The target is a density of 6.885 g/cm³ for BaSrHfTiO6 (P4/nmm), with a tolerance of 0.010 g/cm³. The setting varied is the biaxial strain in the (001) plane. Each run uses PBEsol in VASP. The set of possible settings was limited to -2.25, -1.5, -0.75 and 0 %.

At −2.25 %, the calculation yields 7.117 g/cm³. The value obtained so far is too high. Since stretching a crystal usually lowers its density, the search moves to −0.75 %. This run gives 6.964 g/cm³.

A straight line through the last two runs reaches the target at about +0.02 %. The nearest available setting is 0 %. It gives 6.887 g/cm³. The result falls within the tolerance. In total, the search took three runs.

The following table repeats each run from the text above in sequence.

| strain (%) | density (g/cm³) |
|---|---|
| −2.25 | 7.117 |
| −0.75 | 6.964 |
| 0 | 6.887 |